Goal of this workflow: among 14 crystals that contain tantalum, find one whose volume per atom is within 0.300 Å³ of 13.014 Å³. The candidates are calculated one at a time in MACE at the MACE-MPA-0 level. The following table gives the mean atomic mass of each candidate, known before the search starts.

```
candidate  structure  mean atomic mass (u)
TaW             Imma                 182.4
K4TaSbO6          P3                  46.3
Ta3Ge          Pm-3n                 153.9
TaMoN2           P-6                  76.2
Zr2TaNbN4      P-6m2                  64.0
TaAlSn2O6     P4/mmm                  54.1
TaW           P4/mmm                 182.4
TiTaNb2         P4mm                 103.7
TaVBe2C2       P-6m2                  45.7
Ta2VWC2         P3m1                 103.5
TaVC2         P4/mmm                  64.0
NaTaO3           R-3                  50.4
TaIrSi2       Pmn2_1                 107.3
TiTa3Co8       P-4m2                  88.5
```

Earlier results for crystals that contain tantalum show that those with a higher mean atomic mass mostly have a larger volume per atom. This guides which candidate to try next. We start with TaIrSi2, which gives 14.136 Å³. That is too high, so we move to a crystal with a lower mean atomic mass: TiTa3Co8, at 88.5 u. It gives 12.669 Å³. A linear estimate from the last two results points to a mean atomic mass of roughly 92.9 u. We take Ta2VWC2, at 103.5 u the nearest one left, and obtain 12.882 Å³. The result lies within the tolerance, which makes this crystal the answer.